Which of 12 crystals that contain indium comes to an effective electron mass of 0.15 mₑ, within 0.01 mₑ? Calculations with PBEsol in GPAW 26.7.0, made one candidate at a time, answer this.

The band gap of each candidate is known from earlier calculations and is listed in the following table.

```
candidate    structure  band gap (eV)
AlIn5P6             Cm           0.89
Na2InH4ClO4     P4/nmm           3.38
ScInCu2S4       P222_1           0.88
CsInSe2         I4/mcm           1.72
AlIn2AsP2        I-4m2           0.87
CaMgInAgSe4        I-4           1.18
AlIn3As2P2        Cmm2           0.63
In2PBr          Pmn2_1           0.83
YGa2InO6            R3           2.41
AlIn5P6          P-4m2           0.89
Al2InAs3          C222           1.05
NaInCl4           R-3m           1.74
```

The choice was guided by earlier results for crystals that contain indium, in which a larger band gap mostly came with a larger effective electron mass.

1. I began with YGa2InO6, which gave 0.26 mₑ.
2. This is too high, so I turned to a crystal with a smaller band gap: CsInSe2, whose band gap is 1.72 eV. It gave 0.22 mₑ.
3. To bring the value down, I chose CaMgInAgSe4, whose band gap is smaller at 1.18 eV. Its result was 0.16 mₑ.

This crystal is the one that was sought, and the search ended after three runs.